The question is which of 11 crystals that contain silicon has a mean nearest-neighbour distance of 2.423 Å, within 0.040 Å. The mean nearest-neighbour distance is calculated for one candidate at a time with revPBE in SIESTA.

Known in advance, the mean atomic mass of the candidates is shown below.

| candidate | structure | mean atomic mass (u) |
|---|---|---|
| ZrCo2Si2 | I4/mmm | 53 |
| SiO2 | P3_221 | 20 |
| HfTi3Si4 | Pm | 54 |
| ZnSiP2 | P-4m2 | 39 |
| ZrTi3Si2Ge2 | Pm | 55 |
| SiPb | rock salt | 118 |
| SiGe4Sn3 | P-43m | 84 |
| HfSiGe | F222 | 93 |
| Ca3SiO | Pm-3m | 33 |
| MgZnSi2O6 | Cm | 24 |
| Ni4Si3Ge | R3 | 49 |

For crystals that contain silicon, earlier results point to a link: a higher mean atomic mass usually comes with a larger mean nearest-neighbour distance. The search uses this as a guide. First in line is ZnSiP2, whose mean nearest-neighbour distance is 2.332 Å. With the result too low, Ni4Si3Ge is chosen for its higher mean atomic mass of 49 u. It yields 2.402 Å. Its value matches the target of 2.423 Å within the tolerance, so the search ends here.